# Identifying a crystal with a specified maximum atomic spin moment among crystals that contain vanadium

The aim is to find which of 9 crystals that contain vanadium has a maximum atomic spin moment of 1.16 μB, within 0.02 μB. The maximum atomic spin moment is calculated for one candidate at a time with PBE+D3(BJ) in GPAW. Values of the volume per atom from earlier calculations are available for the candidates and are summarised below.

| candidate | volume per atom (Å³) |
|---|---|
| VSeS (P6_3mc) | 17.860 |
| ZrVSe3S (P3m1) | 20.918 |
| TaV2MoS8 (P-6m2) | 17.386 |
| VBiSe4 (P-6m2) | 23.051 |
| VSbTe4 (P6_3/mmc) | 26.842 |
| VTeS (P-3m1) | 20.226 |
| VW2MoS8 (P-6m2) | 17.140 |
| VWSe4 (P-6m2) | 19.548 |
| VPt3Se8 (P2/m) | 20.005 |

Among crystals that contain vanadium, a larger volume per atom has mostly gone together with a larger maximum atomic spin moment in earlier results, and the choice was made accordingly.

1. VTeS is calculated first. Its maximum atomic spin moment is 0.59 μB.
2. Because the result is too low, VSbTe4 is calculated next, as its volume per atom of 26.842 Å³ is larger. It gives 1.27 μB.
3. Because the result is too high, VBiSe4 is calculated next, as its volume per atom of 23.051 Å³ is smaller. It gives 1.01 μB.

Based on the results and the rule used to guide the search, the crystal sought should have a volume per atom between 23.051 Å³ and 26.842 Å³. None of the remaining candidates falls within these limits, so the search was stopped. The nearest value came from VSbTe4 (1.27 μB).